Using PET-OMat-S in UPET, I looked for the biaxial strain in the (010) plane that brings the density of NbWCN (Pmm2) to 11.79 g/cm³, to within 0.04 g/cm³. I should say that runs are possible at -4.5, -3, -1.5 and 0 % and at nothing in between.

The first setting tried was 0 %, and it gave 11.51 g/cm³. The value so far is too low. Since stretching a crystal usually lowers its density, the next setting belongs on the side that corrects this, so I tried -1.5 %, which gives 11.77 g/cm³. This result is close enough to 11.79 g/cm³, so no further runs are needed. The search took two runs in total.